The aim is to find the biaxial strain in the (0001) plane at which Ge2Sb2Te5 (P-3m1) has a volume per atom of 32.242 Å³, within 0.050 Å³. Method: rVV10 in the unnamed code. Calculations can be done at 0, +1, +2 and +3 % and at no other setting.

At 0 % the result is 31.610 Å³.

The value so far is too low. Since stretching a crystal usually gives it more volume, the next setting is +2 %. It gives 32.240 Å³.

That result is close enough to 32.242 Å³. The search stops after two runs.